This study searches 10 crystals of space group Fmm2 that contain selenium for a minimum direct gap of 2.1 eV within 0.1 eV. Each candidate is evaluated in turn with r2SCAN as implemented in GPAW 26.7.0.

The candidates are listed below together with their formation energy, as obtained in earlier calculations.

| candidate | formation energy (eV/atom) |
|---|---|
| ZnAg2GeSe2S2 | -0.413 |
| ZnCu2GeSe2S2 | -0.501 |
| Mg2Pb2Te3Se | -0.695 |
| In4TeSe2S | -0.510 |
| Ga2In2Te3Se | -0.299 |
| Ga4TeSeS2 | -0.444 |
| Mg2Cd2Te3Se | -0.877 |
| Li2ZnGeSe2S2 | -0.955 |
| Mg2Hg2Te3Se | -0.685 |
| Mg2Zn2Te3Se | -0.872 |

Previous results for crystals of space group Fmm2 that contain selenium reveal an inverse correlation: those with a higher formation energy mostly exhibit a smaller minimum direct gap. This informs the order of evaluation.

We begin with Mg2Pb2Te3Se, for which the minimum direct gap is 1.5 eV.

The result is below the target, so Mg2Zn2Te3Se, with a lower formation energy of -0.872 eV/atom, is calculated next and gives 2.1 eV.

The result agrees with 2.1 eV within the tolerance, so this crystal is the one sought.